Adjusting biaxial strain in the (010) plane to reach a set volume per atom for NiPdGe2 (Pmn2_1)

Question: at which biaxial strain in the (010) plane does the volume per atom of NiPdGe2 (Pmn2_1) reach 15.11 Å³, within 0.02 Å³? Answered by calculations with MACE-MPA-0 in MACE 0.3.16. The calculations can be done at -2.4, -1.6, -0.8 and 0 % and at no other settings.

Starting at 0 %, the result is 15.16 Å³.

Value too high at this point. Because stretching a crystal usually gives it more volume, the correction points toward -0.8 %. Run at -0.8 %: 15.04 Å³.

The target 15.11 Å³ falls between the results of the neighbouring settings -0.8 % and 0 %. Neither is within tolerance. Best available: 0 %, 15.16 Å³. By linear interpolation the target would be reached near -0.33 %.